At which biaxial strain in the (100) plane does the in-plane stress of BaTi2PbO6 (Pmm2) come to -1.938 GPa, within 0.300 GPa? This is determined here by calculations with PBE, carried out in ABINIT. Only the settings -3, -1.5, +1.5 and +3 % were available for the runs.

A first calculation at +3 % returns 2.834 GPa.

At this point the result is too high. It is known that more stretching needs more tensile stress. This points the search toward -1.5 %, where the value is -1.874 GPa.

The result lies within the tolerance, and the search is complete after two runs.